The question is which of 14 films with (110) faces has a surface energy of 0.399 J/m², within 0.090 J/m². The surface energy is calculated with PBE in VASP, one candidate at a time.

For each candidate, the mean nearest-neighbour distance is known from previous calculations:

```
candidate      crystal structure    film  mean nearest-neighbour distance (Å)
SiO2(110)                  I-42d  12.5 Å                                 1.60
Na2Te(110)          antifluorite   7.8 Å                                 3.10
TaAlRu2(110)              P4/mmm   4.4 Å                                 2.58
CuSn4(110)                  Ccce  11.4 Å                                 2.70
Ni2HgSi(110)              P4/mmm  12.1 Å                                 2.44
TiSnS4(110)                 Imma  10.2 Å                                 2.40
TiRu(110)              CsCl type  13.1 Å                                 2.62
MgO(110)             zinc blende  16.3 Å                                 1.97
Al3InCu2(110)               Fmm2   6.6 Å                                 2.57
LiAg(110)              CsCl type   6.7 Å                                 2.70
K2NaCl3(110)              I4/mmm   9.3 Å                                 2.92
Be2B(110)           antifluorite   9.7 Å                                 1.94
GePb(110)            zinc blende   4.6 Å                                 2.77
ZrHfN2(110)               P4/mmm  11.4 Å                                 2.24
```

In earlier results for films with (110) faces, the surface energy was mostly lower where the mean nearest-neighbour distance was larger. I took this as the guide for the search.

I started with LiAg(110). Its surface energy comes out as 0.617 J/m². The result is above the target, so I took GePb(110), with a larger mean nearest-neighbour distance of 2.77 Å. It gives 0.396 J/m². So this crystal is the one that was wanted, and no further candidates need to be checked.